The task is to identify, from 11 crystals of space group Cm, a crystal whose transverse speed of sound equals 1.7 km/s within 0.1 km/s. I proceed candidate by candidate, calculating the transverse speed of sound with PBEsol in the unnamed code. I begin with the mean nearest-neighbour distance of the candidates, known from earlier calculations and given in the table below.

| candidate | mean nearest-neighbour distance (Å) |
|---|---|
| AlGaInAs3 | 2.4777 |
| W2P3N | 2.0326 |
| Zr4Si7Ge | 2.5763 |
| Sn4Se5S3 | 2.6346 |
| Hg4SeS3 | 2.5549 |
| ZnHg3Se4 | 2.5488 |
| ZnHg3Te2Se2 | 2.6105 |
| Al4AsP3 | 2.3762 |
| CaCu2SiSeS3 | 2.2552 |
| K2Li3TlI3Br3 | 2.9786 |
| GeSn2TeSe3 | 2.7850 |

In earlier results for crystals of space group Cm, the mean nearest-neighbour distance and the transverse speed of sound have mostly moved in opposite directions, a larger mean nearest-neighbour distance going with a lower transverse speed of sound. I follow this trend in picking the next candidate.

For K2Li3TlI3Br3, the first candidate, I obtain 1.3 km/s.

Too low. The next choice is therefore GeSn2TeSe3, with a smaller mean nearest-neighbour distance of 2.7850 Å. Its result is 1.6 km/s.

I thus arrive at GeSn2TeSe3, whose value of 1.6 km/s meets the target of 1.7 km/s.